### Matching a required entropy at 298 K within crystals that contain nitrogen

Among 10 crystals that contain nitrogen, one with an entropy at 298 K of 22.6 J/(K·mol of atoms), within 0.9 J/(K·mol of atoms), is sought. Calculations use PET-OMAD-S in UPET 0.3.1, one candidate per run.

Each candidate's mean atomic mass is available in advance, as listed:

\begin{tabular}{lr}
\hline
candidate & mean atomic mass (u) \\
\hline
YScN2 (P3m1) & 40.5 \\
Al4As3N (P-43m) & 43.3 \\
Ga3As2N (I-4m2) & 62.2 \\
In3As2N (I-4m2) & 84.7 \\
ScAlGaN3 (P3m1) & 30.6 \\
TiAl3N4 (Pm-3m) & 23.1 \\
Ga2PN (P3m1) & 46.1 \\
In4As3N (P-43m) & 87.3 \\
TiAlN2 (P-4m2) & 25.7 \\
AlN (rock salt) & 20.5 \\
\hline
\end{tabular}

The choice of candidate follows a trend seen in earlier results for crystals that contain nitrogen. There, a higher mean atomic mass mostly comes with a higher entropy at 298 K. Starting with In3As2N, the calculated entropy at 298 K is 34.6 J/(K·mol of atoms). The result is above the target, so the next candidate has a lower mean atomic mass: Ga3As2N, at 62.2 u. It gives 29.1 J/(K·mol of atoms). By a linear estimate from the last two results, the target lies at a mean atomic mass near 35.6 u. YScN2, at 40.5 u, is the closest remaining candidate and gives 18.9 J/(K·mol of atoms). Joining the last two results by a straight line gives a mean atomic mass of roughly 48.4 u for the target. The closest candidate left is Ga2PN, with 46.1 u. It gives 22.9 J/(K·mol of atoms). This crystal meets the target of 22.6 J/(K·mol of atoms) within tolerance. The search ends after four runs.